Using PET-OMAD-S in UPET, candidates among 13 crystals that contain carbon are calculated one by one until one has an elastic constant C33 within 20 GPa of 587 GPa.

For each candidate, earlier calculations provide the formation energy:

| candidate | structure | formation energy (eV/atom) |
|---|---|---|
| RbTi2PC | P4mm | −0.4196 |
| Si2Ge3Sn2C | R3m | 0.2585 |
| Si9C | R3m | 0.1714 |
| Lu2MgC2 | P-3m1 | 0.0485 |
| ZrTi2C3 | I4/mmm | −0.8546 |
| Sc2CS | P3m1 | −0.8607 |
| Zr2TaC2N | P3m1 | −1.1792 |
| VSiC2 | P6_3mc | 0.0757 |
| Ta2SiC | P4/mmm | 0.0320 |
| Ti2Nb2CN3 | P4mm | −1.4132 |
| V2AlC | R-3m | −0.5331 |
| HfTiC2 | I4_1/amd | −0.9170 |
| Nb4CN2 | I4/mmm | −1.0173 |

Earlier results for crystals that contain carbon show that those with a higher formation energy mostly have a lower elastic constant C33. This guides the choice of the next candidate.

1. First comes Zr2TaC2N. Its elastic constant C33 is 396 GPa.
2. To bring the value up, Ti2Nb2CN3 is taken next, since its formation energy is lower (−1.4132 eV/atom). The result is 598 GPa.

Since this result meets the target within the tolerance, this crystal is the answer.